The goal is a lattice parameter a of 3.8163 Å for CoNi2Si6 (Immm), within 0.0020 Å. We look for the share of Si replaced by Ge that gives it. The runs use PBE in VASP. Nothing between the listed points is computed. The available settings are 0, 4.17, 8.33 and 16.67 %.

Start with 4.17 %. The value comes out at 3.8257 Å.
That is too high. One run does not tell us which way to go, so we try 16.67 %. It gives 3.8599 Å.
Draw a straight line through the last two runs. It hits the target at about 0.7 %. The nearest setting we can use is 0 %, and it gives 3.8162 Å.
That is close enough to the target. The search took three runs.